Memo: pressure needed to reach a target density for GaRu (CsCl type)

The task is to locate the pressure at which GaRu (CsCl type) reaches a density of 10.69 g/cm³, with a tolerance of 0.01 g/cm³. Calculations were done with PBEsol in the unnamed code. Only the following settings can be checked: 0, 1.5, 3, 4.5 and 6 GPa.

Run 1 was made at 0 GPa and gave 10.62 g/cm³.

Current result: too low. It is known that pressure raises the density. That points to 1.5 GPa, which gives 10.69 g/cm³. Since this is within tolerance, the search ends after two runs.